# Screening single layers for a target effective electron mass

The search covers 16 single layers. The target is an effective electron mass of 0.72 mₑ with a tolerance of 0.05 mₑ, and each candidate is calculated singly with PBEsol in VASP 6.6.1. The band gap of every candidate is known from earlier calculations. The following table collects these values.

\begin{tabular}{lr}
\hline
candidate & band gap (eV) \\
\hline
CdBiS2Cl & 1.26 \\
Ga3Sb3TeSe6S2 & 0.39 \\
SbCl3 & 2.78 \\
CrMoO6 & 1.14 \\
Hf2SnS3O3 & 1.19 \\
PdS2 & 1.28 \\
InBi2SbS6 & 0.95 \\
SbPO4 & 4.40 \\
Mo2Te2SeS & 1.27 \\
WMoO4 & 1.16 \\
In4TeSe2S & 1.29 \\
Zn3SiPb2Cl18 & 1.52 \\
GeSnSb4S8 & 0.42 \\
SnBiSbS4 & 0.57 \\
AgBiP2Se6 & 1.41 \\
Ga3As3H2 & 0.73 \\
\hline
\end{tabular}

Earlier results for single layers show that a larger band gap mostly goes with a larger effective electron mass. This trend guides the choice of candidates.

1. The search starts with GeSnSb4S8, which gives 0.15 mₑ.
2. Since the result is too low, a candidate with a larger band gap is chosen. AgBiP2Se6 has a band gap of 1.41 eV and gives 0.17 mₑ.
3. The value falls short of the target, so the search moves to a larger band gap. The next candidate, SbCl3, has 2.78 eV. It yields 0.70 mₑ.

This is the crystal that was looked for. No further candidate needs to be examined.